Which biaxial strain in the (111) plane gives AlAs (zinc blende) a volume per atom of 21.407 Å³, within 0.030 Å³? Each run is a GFN1-xTB calculation in tblite. Only the settings -1, -0.5, 0, +0.5 and +1 % are open for runs.

Starting at 0 %, the result is 21.708 Å³. The last result is too high, and stretching a crystal usually gives it more volume. The next run therefore uses −1 % and gives 21.425 Å³. This is within the tolerance, so the search ends.